Search for a minimum direct gap target among crystals that contain aluminium

Problem: which of 12 crystals that contain aluminium has a minimum direct gap of 2.2 eV within 0.2 eV? The minimum direct gap is calculated one candidate at a time with PBEsol in VASP. Before the calculations reported here, each structure was relaxed using PBE.

The mean atomic mass of each candidate, known beforehand, is given in the table.

| candidate | structure | mean atomic mass (u) |
|---|---|---|
| Al4SbAsP2 | Cm | 45.8 |
| ScAl2InCd2O8 | Pm | 40.5 |
| Sr4TaNbAl2O12 | I4/mmm | 43.5 |
| AlHO2 | Pnma | 15.0 |
| ScAlAs2 | R3m | 55.4 |
| SrHfAl2O6 | P4/mmm | 41.6 |
| AlPO4 | P2_1 | 20.3 |
| Sc4AlN5 | C2/m | 27.7 |
| GaAlP2 | Cm | 39.7 |
| YAl2N3 | P3m1 | 30.8 |
| YSc2AlO6 | R3 | 30.2 |
| ScAlP2 | R3m | 33.5 |

For crystals that contain aluminium, earlier results indicate that the minimum direct gap is mostly smaller where the mean atomic mass is higher. The search uses this as a guide.

The first run, on ScAl2InCd2O8, yields 1.6 eV.

The value is below the target, which calls for a lower mean atomic mass. ScAlP2, at 33.5 u, gives 1.8 eV.

A linear estimate gives about 19.5 u for the mean atomic mass required. Among the candidates not yet calculated, AlPO4 is closest at 20.3 u. Its result is 5.4 eV.

A straight line through the last two results puts the target at a mean atomic mass of about 32.0 u. Of the crystals left, YAl2N3 comes nearest, with 30.8 u, and gives 2.6 eV.

The closest result, 2.6 eV, belongs to YAl2N3. According to the results and the rule that guided the search, the wanted crystal should have a mean atomic mass of at least 30.8 u and at most 33.5 u. Since no untried candidate lies in this range, the search ends here, after four runs.